The task is to find, among 12 crystals that contain sodium, one whose minimum direct gap is 3.71 eV within 0.10 eV. The minimum direct gap comes from PBEsol calculations in VASP, run for one candidate at a time.

The formation energy of each candidate is already known from earlier calculations:

| candidate | structure | formation energy (eV/atom) |
|---|---|---|
| NaCuCl2 | Amm2 | -1.007 |
| CsNaH2 | R-3m | -0.119 |
| KNa4CuSb2 | R-3m | -0.331 |
| Na2Zn2SeC | P4mm | -0.001 |
| NaAgO | I4/mmm | -0.823 |
| NaInS2 | Pna2_1 | -0.861 |
| NaLiCrO4 | Cmcm | -2.024 |
| NaYCo4O8 | F-43m | -1.593 |
| Na2Si2O5 | I4_1/a | -2.524 |
| NaZnF3 | Pnma | -2.504 |
| NaLaMg4P4 | P2/m | -0.849 |
| Na4SrSe2I2 | P4/mmm | -1.263 |

Earlier results for crystals that contain sodium show that those with a higher formation energy mostly have a smaller minimum direct gap. That guides the choice of the next candidate.

Starting with NaInS2, the calculated minimum direct gap is 2.08 eV. The last result lies below the target. Going to a lower formation energy, the choice is NaLiCrO4 with -2.024 eV/atom, giving 2.67 eV. To bring the value up, the next candidate has a lower formation energy: Na2Si2O5 (-2.524 eV/atom). The result is 4.13 eV. The straight line through the two most recent results crosses the target at a formation energy of about -2.380 eV/atom. NaZnF3, at -2.504 eV/atom, is the closest candidate left and gives 3.68 eV. That matches the target within the tolerance, so the search stops with this crystal.